This search determines the biaxial strain in the (10-10) plane that brings the in-plane stress of CdTe (wurtzite) to −0.726 GPa, within 0.100 GPa. Calculations use PBEsol and are performed in CP2K. Runs are available only at the following settings: -1.6, -0.8, +0.8 and +1.6 %.

At −1.6 %, the calculated value is −0.952 GPa. The current result is too low. It is known that more stretching needs more tensile stress. Accordingly, +0.8 % is chosen next. Result: 0.474 GPa. A setting between −1.6 % and +0.8 % is required, so the next run is at −0.8 %. The value obtained is −0.477 GPa. No available setting meets the tolerance. The target of −0.726 GPa falls between the results for −1.6 % and −0.8 %, which are adjacent settings. Closest result: −0.952 GPa, with −1.6 %. A straight line between the two results gives the target at approximately −1.22 %.